Calculations with PBEsol in VASP 6.6.1, done one candidate at a time, are used to find which of 11 point defects in crystals that contain hafnium has a defect formation energy of 15.0 eV within 0.6 eV. Known values of the maximum shift of a host atom from earlier calculations are collected for all candidates here.

| candidate | crystal structure | defect | max. shift of a host atom (Å) |
|---|---|---|---|
| ZrHf2TiO8 | I-42m | Hf vacancy, cell of 23 atoms | 0.818 |
| ZrHfTa2O8 | Pm | Ta vacancy (site 1 of 2), cell of 23 atoms | 0.244 |
| Hf2SiGeO8 | I-4 | Li interstitial, cell of 25 atoms | 0.251 |
| HfTi2CN2 | Imm2 | Ti-on-Hf antisite, cell of 30 atoms | 0.041 |
| HfTiSi2 | Pmn2_1 | Hf vacancy, cell of 31 atoms | 0.133 |
| ZrHfTiN3 | P3m1 | Zr-on-Ti antisite, cell of 24 atoms | 0.060 |
| Hf3C2N | I4/mmm | C vacancy, cell of 29 atoms | 0.106 |
| HfSiGe2O8 | Cmmm | Ge vacancy, cell of 23 atoms | 0.764 |
| HfTiO4 | Pc | Ti vacancy, cell of 23 atoms | 0.440 |
| HfTi2NbSi8 | Pm | Ti vacancy (site 1 of 2), cell of 23 atoms | 0.141 |
| HfTiSi4 | F222 | Si-on-Ti antisite, cell of 36 atoms | 0.117 |

For point defects in crystals that contain hafnium, earlier results show that the defect formation energy is mostly higher where the maximum shift of a host atom is larger. This rule guides which candidate comes next.

A first calculation, for the Ti-on-Hf antisite in HfTi2CN2, yields 0.1 eV.

The value is below the target. A candidate with a larger maximum shift of a host atom, the Hf vacancy in ZrHf2TiO8 at 0.818 Å, gives 15.4 eV.

This crystal matches the target of 15.0 eV and is the one that was looked for. The search ends after two runs.